### Which of the crystals that contain germanium has the volume per atom I am after

I want to find which of 12 crystals that contain germanium has a volume per atom of 12.52 Å³, within 0.30 Å³. I calculate the volume per atom for one candidate at a time with PBE in VASP 6.6.1.

Candidates with their mean atomic mass, known in advance:

| candidate | mean atomic mass (u) |
|---|---|
| W2Si3Ge (Imma) | 87 |
| Pd2SiGe (Pmn2_1) | 78 |
| PrMn4Fe2Ge6 (Cmm2) | 70 |
| Pd3PtSi3Ge (Pm) | 84 |
| YTaGe2O8 (I-4m2) | 45 |
| PdIr3Si2Ge2 (Pm) | 111 |
| Co6Ge4B (P6_3/mmc) | 60 |
| LaMnGe3 (P6_3/mmc) | 82 |
| VMoSi2Ge2 (F222) | 58 |
| GePbBi2 (P3m1) | 174 |
| Ni3Ge (Cu3Au type) | 62 |
| Y2CoSiGe (C2/m) | 67 |

For crystals that contain germanium, earlier results suggest that when the mean atomic mass is higher, the volume per atom is mostly larger as well. That guides my next pick.

I started with Pd2SiGe and got 15.81 Å³.

Too high. I moved to Co6Ge4B, whose mean atomic mass is lower (60 u), and got 12.59 Å³.

Close enough to 12.52 Å³. This is the one.